The search covers 10 crystals of three elements, with a target longitudinal speed of sound of 6.167 km/s and a tolerance of 0.200 km/s. The longitudinal speed of sound of one candidate at a time is calculated with PBE in VASP.

For each candidate, the volume per atom from previous calculations is given in the table below.

| candidate | structure | volume per atom (Å³) |
|---|---|---|
| Al3InAs4 | P-43m | 24.9 |
| Ga2InP3 | P3m1 | 22.7 |
| InBiN2 | R-3m | 15.1 |
| Nb4CN3 | Pm-3m | 10.9 |
| Hg4Te3Se | P3m1 | 35.4 |
| CaMg2Sb2 | P-3m1 | 28.9 |
| ZnGeCl6 | R-3 | 22.7 |
| AlGa2As3 | P3m1 | 23.7 |
| SrTaO3 | cubic perovskite | 13.4 |
| Ti3TaC4 | Pm-3m | 10.5 |

In earlier results for crystals of three elements, the longitudinal speed of sound is mostly lower when the volume per atom is larger. This relation is used to select the next candidate. For ZnGeCl6, the first candidate, the longitudinal speed of sound comes out as 3.786 km/s. This is below the target, so the next candidate has a smaller volume per atom: Ti3TaC4, with a volume per atom of 10.5 Å³. It gives 8.465 km/s. A straight line through the last two results puts the target at a volume per atom of about 16.5 Å³. Of the remaining candidates, InBiN2 comes nearest (15.1 Å³) and gives 4.830 km/s. From a straight line through the last two results, the target corresponds to a volume per atom of about 13.4 Å³. The nearest candidate left is SrTaO3, with 13.4 Å³. It gives 6.104 km/s. The search ends here, since this crystal meets the target within the tolerance.